Which of these 11 crystals of space group R3m reaches a minimum direct gap of 1.5 eV? A miss of up to 0.1 eV is allowed. We compute the minimum direct gap of one candidate after another, using PBE+D3(BJ) in VASP 6.6.1.

We start from known values. Earlier calculations give the mean nearest-neighbour distance listed here for each candidate.

| candidate | mean nearest-neighbour distance (Å) |
|---|---|
| Ti2BrN2Cl | 2.2266 |
| Sb3AsTe5S | 2.9152 |
| LiInH2F2 | 1.9053 |
| Hf2BrN2Cl | 2.3427 |
| ScBi2SbSe6 | 2.8075 |
| Ga4Se3S | 2.4359 |
| MoAsBr | 2.5656 |
| Zr2BrN2Cl | 2.3625 |
| ScSbTe2S | 2.8105 |
| LiLaPCl | 2.7638 |
| WO2 | 2.0513 |

For crystals of space group R3m, earlier results link mean nearest-neighbour distance and minimum direct gap. Where the mean nearest-neighbour distance is larger, the minimum direct gap is mostly smaller. That steers the search.

Our first choice is Ga4Se3S. The calculation gives 0.9 eV. A smaller mean nearest-neighbour distance should bring the value up. So we try Ti2BrN2Cl, at 2.2266 Å. The result is 1.2 eV. The last two results, joined by a straight line, point to a mean nearest-neighbour distance of roughly 2.0173 Å. Next: WO2 (2.0513 Å), result 1.5 eV. This crystal meets the target of 1.5 eV. The search is complete.